Target: an electronic permittivity of 2.768, within 0.200, for one of 13 crystals of 5 elements. Calculations are done one at a time with r2SCAN in the unnamed code.

Earlier calculations give the band gap of each candidate:

| candidate | structure | band gap (eV) |
|---|---|---|
| Ac4AsPH4Br2 | C2/m | 1.9 |
| Mg3ZnSiSnO8 | R3m | 3.0 |
| KSrCO3F | P-6m2 | 4.7 |
| Mg2Zn2SiSnO8 | Imm2 | 2.6 |
| GaAg2BSe3S | P1 | 1.6 |
| TiSiGeSnO8 | P1 | 4.0 |
| Mg2GeSnAsP3 | P1 | 1.7 |
| BaCaScTaO6 | F-43m | 3.7 |
| Mg2GeSnAs2P2 | C2 | 1.5 |
| Sr2Li2SeSF2 | P4mm | 3.9 |
| GaCd2AgSeS3 | Cm | 1.3 |
| La2HSeSF | P3m1 | 2.3 |
| Mg2ZnHgTe3S | Cm | 1.5 |

Choice of candidate uses a trend from earlier results: among crystals of 5 elements, those with a larger band gap mostly have a lower electronic permittivity.

Starting with Mg2GeSnAs2P2, the electronic permittivity comes out at 9.040. To bring the value down, KSrCO3F is chosen (band gap 4.7 eV, larger). Result: 2.249. The result is below target. Next comes TiSiGeSnO8, whose band gap is smaller at 4.0 eV, and it gives 2.645. Close enough to 2.768, so this crystal is the answer. Stopped after three runs.